At which biaxial strain in the (100) plane would the mean nearest-neighbour distance of ZrTiSe4 (P2/m) come to 2.607 Å, within 0.002 Å? We answered this with r2SCAN+D3(BJ) runs in VASP. Only the settings -2.4, -1.2, 0, +1.2 and +2.4 % were accessible to the calculations.

The first run, at +1.2 %, gave 2.599 Å. The value was too low. Since stretching a crystal usually moves its atoms apart, the next run used +2.4 %, which gave 2.608 Å. This was within the tolerance, and the search ended after two runs.